**Searching crystals of space group P6_3/mmc that contain carbon for a wanted formation energy**

Among 11 crystals of space group P6_3/mmc that contain carbon, I'm looking for one whose formation energy comes to −0.453 eV/atom, within 0.040 eV/atom. Method: MACE-MPA-0 in MACE 0.3.16, one candidate per run. Here is the volume per atom for each candidate, taken from earlier calculations.

```
candidate	volume per atom (Å³)
Ti2Al3C4	10.9
Nb2SbC	16.1
Hf4Al3C6	12.1
MoC	10.3
Hf2CS	14.9
Nb3C2	13.5
Ru2C3	9.3
Nb2PC	13.7
Ti2GeC	13.4
W2GeC	13.0
Nb2AsC	14.6
```

For crystals of space group P6_3/mmc that contain carbon, previous results show the formation energy is mostly lower where the volume per atom is larger. We use this to pick the next candidate.

Nb2AsC goes first and comes out at −0.646 eV/atom.

The result is below the target, so the next candidate should have a smaller volume per atom. Nb2PC has 13.7 Å³ and comes out at −0.805 eV/atom.

Against the rule of thumb, Nb2PC moved away from the target. Volume per atom is a guide, not the whole story. The next candidate, Hf4Al3C6, has a smaller volume per atom, namely 12.1 Å³, since the last result was too low. Its value is −0.705 eV/atom.

Too low. Going to a smaller volume per atom, I picked Ti2Al3C4 (10.9 Å³), which gives −0.441 eV/atom.

That is the one. Finished after four runs.